Which of 11 films that contain gallium has an ionisation energy of 5.268 eV within 0.040 eV? Candidates are calculated one after the other with PBE in VASP.

Values of mean nearest-neighbour distance for each candidate, from earlier calculations, are listed below.

| candidate | crystal structure | film | mean nearest-neighbour distance (Å) |
|---|---|---|---|
| AlGa2Sb2As(010) | – | 9 Å, As at the surface | 2.580 |
| AlGaTlP3(010) | Imm2 | 4.0 Å | 2.357 |
| ScGaN2(010) | Pmmn | 9.0 Å | 2.152 |
| Ga5SbAs4(11-20) | R3m | 4.1 Å | 2.456 |
| GaAlN2(11-20) | R3m | 7.9 Å | 1.870 |
| GaInN2(11-20) | P3m1 | 5.1 Å | 1.960 |
| AlGa2P2N(010) | – | 7 Å, P at the surface | 2.048 |
| Ga4SbAs2P(010) | Cm | 4.1 Å | 2.410 |
| AlGa4P5(100) | Imm2 | 7.8 Å | 2.354 |
| Al2GaSb2As(11-20) | P3m1 | 6.4 Å | 2.578 |
| GaPO4(100) | I-4 | 7.5 Å | 1.596 |

For films that contain gallium, earlier results indicate that a larger mean nearest-neighbour distance mostly goes with a lower ionisation energy. The next candidate is chosen on this basis.

The search starts with ScGaN2(010), which gives 4.175 eV. Too low. Moving to a smaller mean nearest-neighbour distance, the next run is GaAlN2(11-20) (mean nearest-neighbour distance 1.870 Å), with a result of 5.588 eV. A straight line through the last two results puts the target at a mean nearest-neighbour distance of about 1.934 Å. Of the remaining candidates, GaInN2(11-20) comes nearest (1.960 Å), and it gives 5.260 eV. This crystal is the one sought, and the search ends.